### Finding a suitable band gap among crystals that contain hafnium

Which of 15 crystals that contain hafnium has a band gap of 0.47 eV, within 0.03 eV? To answer this, we calculate the band gap with rev-vdW-DF2 in CP2K, one candidate at a time. The crystal structures were relaxed beforehand with PBE+D3(BJ), a different method from the one used for these values. The mean atomic mass is already known for every candidate and is listed in the table below.

```
candidate     structure  mean atomic mass (u)
Zr3Hf4TiS16       P-3m1                  64.5
Hf3TiS8            P2/m                  70.0
ZrHf4Ti3S16       P-3m1                  60.9
ZrHfSnSe6          P3m1                  95.8
Hf2TiS6            C2/m                  66.4
ZrHfSn2Se2S6       P3m1                  71.5
ZrHf2TaSe8         C2/m                 105.1
ZrHfTaSe6          P312                 102.7
ZrHfSnS6           P3m1                  64.5
Hf2SeS3              Cm                  88.7
ZrHfSnTe6          P3m1                 128.2
HfSnSeS3           P3m1                  78.7
ZrHfN2Cl2          C2/m                  61.4
HfTeS            P2_1/m                 112.7
ZrHf2Ti2S10          C2                  57.6
```

For crystals that contain hafnium, a higher mean atomic mass has mostly gone together with a smaller band gap in earlier results. We use this to decide which candidate to try.

The search starts with ZrHfSnS6, which gives 0.77 eV.

This is above the target. A higher mean atomic mass should help. HfSnSeS3 has a mean atomic mass of 78.7 u, and its result is 0.48 eV.

This matches the target within the tolerance, so this crystal is the one we were looking for.